The task is to find the biaxial strain in the (0001) plane at which Nb3Br8 (R-3m) has a density of 5.468 g/cm³, within 0.020 g/cm³. Each trial is a PBE+D3(BJ) calculation in GPAW 26.7.0. It should be borne in mind that the computations are limited to -1, 0, +1 and +2 %.

Starting at +2 %, the result is 5.340 g/cm³. As the current value is too low and stretching a crystal usually lowers its density, the search moves to 0 %. This gives 5.507 g/cm³. Since the target falls between the values found at 0 % and +2 %, we try +1 %, which sits between them, and obtain 5.422 g/cm³. The search therefore ends without a setting that satisfies the tolerance. Settings 0 % and +1 % are neighbours and their results bracket 5.468 g/cm³, yet both miss it by too much. The best we can offer is 0 %, with 5.507 g/cm³, and a linear estimate puts the target at about +0.5 %.

For reference, the following table gathers every run made in this exercise, in the order performed.

```
strain (%)  density (g/cm³)
2                     5.340
0                     5.507
1                     5.422
```